On the number of layers required for a given minimum direct gap in SnSeS (P3m1)

This page records a search for the number of layers that brings the minimum direct gap of SnSeS (P3m1) to 1.242 eV (tolerance 0.020 eV), using LDA as implemented in FLEUR MaX-R8.1. Structural relaxation was carried out beforehand with PBE+D3(BJ), and the resulting structures were used without further change. The setting may take the values 1, 2, 3 and 4 layers and no others.

The first run, at 4 layers, gives 0.850 eV. The value from the first run, taken at an end of the range, was too low. Since the search cannot go further in that direction, it proceeds to 3 layers, where the value is 0.912 eV. Since the last change was in the correct direction but insufficient, 2 layers is tried next and yields 1.023 eV. The previous step approached the target without reaching it. A run further along, at 1 layer, gives 1.232 eV. As this lies within the tolerance around the target value, 1.242 eV, the search stops here after four runs.